# Finding the pressure that gives In7Au4Sb (Amm2) a chosen density

For In7Au4Sb (Amm2) I look for the pressure at which the density comes to 10.69 g/cm³, within 0.02 g/cm³, using LDA calculations in SIESTA. I can only run the calculation at 0, 1, 2, 3 and 4 GPa, so I will restrict the search to these settings.

My first calculation is at 0 GPa. It gives 10.34 g/cm³.

The value so far is too low. Since pressure raises the density, I move to 2 GPa, which gives 10.57 g/cm³.

From a straight line through the two latest points I estimate about 3.0 GPa. So I run at 3 GPa, the nearest setting available, and find 10.68 g/cm³.

This is near enough to 10.69 g/cm³, and the search is finished.

The next table gathers the runs described so far, listed in the order I ran them.

```
pressure (GPa)	density (g/cm³)
0	10.34
2	10.57
3	10.68
```